### Target band gap of TiO2 (I4_1/amd): search over biaxial strain in the (110) plane

The biaxial strain in the (110) plane at which the band gap of TiO2 (I4_1/amd) comes to 3.540 eV, within 0.008 eV, is sought. Calculations were performed with G0W0@PBE in VASP. Relaxation of the crystal structures had been carried out with PBEsol in advance. No settings other than -3, -2, -1 and 0 % were considered in the calculations.

A first run is made at 0 %. It gives 3.579 eV.

The extreme setting used first gave too high a value. Consequently, only the settings on one side were left to be tried, and the run with -2 % followed, yielding 3.491 eV.

The target is estimated at about -0.9 % by a straight line through the two latest runs. The nearest setting that can be used is -1 %, and it gives 3.544 eV.

The target 3.540 eV is thereby reached within the tolerance, and no further runs were made.